The biaxial strain in the (001) plane giving a volume per atom of 19.89 Å³ ± 0.02 Å³ for CaPd2As2 (I4/mmm) is sought. Runs are made with SevenNet-l3i5 in SevenNet. Calculations can be carried out at 0, +1, +2 and +3 % and at no other settings.

The first run is made at +2 %. Result: 19.77 Å³.

The value so far is too low. Since stretching a crystal usually gives it more volume, the next setting was taken on the side this indicates: +3 %, which gave 19.89 Å³. This is within the tolerance, and the search ends.